**Which pressure gives NiIrRu2 (P2/m) the mean nearest-neighbour distance we want?**

Using PBEsol in Quantum ESPRESSO 7.5, I look for the pressure at which the mean nearest-neighbour distance of NiIrRu2 (P2/m) equals 2.572 Å, within 0.002 Å. Runs are available at 0, 5, 10 and 20 GPa and at no other setting.

I begin with 5 GPa, which yields 2.605 Å. With the value too high, I look at what we know: pressure usually brings the atoms closer together. This points me to 20 GPa, and that run gives 2.571 Å. That is within the tolerance, which ends the search. If I interpolate between the runs, I expect exactly 2.572 Å at about 19.56 GPa.